# Selection of crystals of space group Fm-3m that contain oxygen by longitudinal speed of sound

The aim is to identify, among 12 crystals of space group Fm-3m that contain oxygen, a crystal with a longitudinal speed of sound within 0.200 km/s of 3.441 km/s. The longitudinal speed of sound is obtained with SevenNet-0 in SevenNet 0.13.0 for a single candidate at a time. Each candidate is listed below with its mean atomic mass, a quantity already known:

```
candidate  mean atomic mass (u)
CaV2O6                    26.44
TiSnPb2O6                 67.70
Ba6SnPbO2                118.19
Ba2CoReO6                 61.58
BaSrZr2O6                 50.34
CaNb2O6                   35.76
CaTa2O6                   55.33
BaSrTa2O6                 68.28
K2TaSbO6                  47.69
Ca2TiMnO6                 27.90
BaSrNb2O6                 50.68
Ca6Ge2SO                  43.38
```

The choice follows a trend seen in earlier results for crystals of space group Fm-3m that contain oxygen, in which a higher mean atomic mass mostly goes with a lower longitudinal speed of sound.

The first calculation concerns CaTa2O6, and the result is 7.195 km/s.

Since the value is too high, Ba6SnPbO2 is calculated next, its mean atomic mass (118.19 u) being higher. The result is 3.311 km/s.

This value agrees with the target of 3.441 km/s within the tolerance, so this crystal is the one sought.